Which of the films that contain phosphorus has the wanted ionisation energy

The task is to find, among 9 films that contain phosphorus, a crystal with an ionisation energy of 5.31 eV, to within 0.03 eV. Each candidate is calculated separately with PBEsol in Quantum ESPRESSO. Known values of the band gap from earlier calculations are given for all candidates in the table below.

\begin{tabular}{lrrr}
\hline
candidate & crystal structure & film & band gap (eV) \\
\hline
GaP(10-10) & wurtzite & 6.6 Å & 1.4 \\
LiZnPS4(100) & I-4 & 11.4 Å & 2.6 \\
BP(110) & zinc blende & 6.4 Å & 0.5 \\
Al3GaSb3P(010) & Cm & 10.6 Å & 0.5 \\
GaInBP3(11-20) & P3m1 & 3.7 Å & 1.6 \\
Cd2PCl(11-20) & R3m & 6.5 Å & 1.5 \\
Al2GaIn3As3P3(010) & Cm & 12.3 Å & 1.1 \\
In3SbAsP(010) & Cm & 6.5 Å & 0.3 \\
In5As4P(100) & I-4m2 & 8.6 Å & 0.9 \\
\hline
\end{tabular}

Earlier results for films that contain phosphorus suggest a rule. Those with a larger band gap mostly show a higher ionisation energy, and this steers the choice. The first candidate is GaInBP3(11-20). Its ionisation energy comes out as 5.52 eV. This is too high, so the next candidate has a smaller band gap: GaP(10-10), with 1.4 eV. It gives 5.31 eV. With this result the target of 5.31 eV is met, and the search among the crystals is complete.